Among 10 crystals of space group P-43m, we look for a minimum optical phonon frequency of 309.78 cm⁻¹ within 10.00 cm⁻¹, computing each candidate with PBE in the unnamed code. Before the search starts, we list the bulk modulus of each candidate from earlier calculations.

```
candidate,bulk modulus (GPa)
GePb4C3,61.42
Na3CuBr4,18.00
Mg3ZnSe4,47.47
Na3CuCl4,21.84
Al3BN4,221.06
SnC7,264.52
Si7Ge,85.14
Al3BAs4,76.96
Y3ZnTlP4,39.81
Na3CuI4,14.39
```

Earlier results for crystals of space group P-43m show that those with a higher bulk modulus mostly have a higher minimum optical phonon frequency. This guides the choice of the next candidate.

We start with Y3ZnTlP4. The calculation gives 50.86 cm⁻¹.

To raise the result, we pick SnC7, whose bulk modulus is higher at 264.52 GPa. The calculation gives 303.21 cm⁻¹.

The result lies within the tolerance. We take this crystal as the answer and end the search.